Matching a target density of states near the Fermi level within a set of films with (100) faces that contain tungsten

12 films with (100) faces that contain tungsten are candidates. Goal: density of states near the Fermi level 0.96 states/eV per atom within 0.03 states/eV per atom. The density of states near the Fermi level of each is computed in turn with PBE in Quantum ESPRESSO 7.5.

The table below lists the mean nearest-neighbour distance of every candidate, taken from earlier calculations.

```
candidate       crystal structure                   film  mean nearest-neighbour distance (Å)
WMo4(100)                    C2/m                 19.4 Å                                2.668
Ta4WC5(100)                  I4/m                  7.1 Å                                2.093
VWO4(100)                    Cmmm                  6.6 Å                                1.870
WO2(100)                   rutile                  5.0 Å                                1.955
TaWN2(100)                   Imm2                  8.8 Å                                2.140
VWMoSi2Ge(100)                  –  8 Å, V at the surface                                2.596
ReW4(100)                    C2/m                 12.9 Å                                2.630
W3Mo2(100)                   C2/m                  6.5 Å                                2.619
Pt3W(100)                  I4/mmm                  5.9 Å                                2.704
WP2(100)                     C2/m                  7.4 Å                                2.435
WSi2(100)                  I4/mmm                  6.5 Å                                2.555
W2Mo(100)                    C2/m                 14.3 Å                                2.698
```

Earlier results for films with (100) faces that contain tungsten show that those with a larger mean nearest-neighbour distance mostly have a higher density of states near the Fermi level. This guides the choice of candidates. Starting with W2Mo(100), the calculation gives 0.79 states/eV per atom. That is too low. Next comes a crystal with a larger mean nearest-neighbour distance: Pt3W(100), at 2.704 Å. It gives 0.97 states/eV per atom. This is the crystal that was sought. The search ends.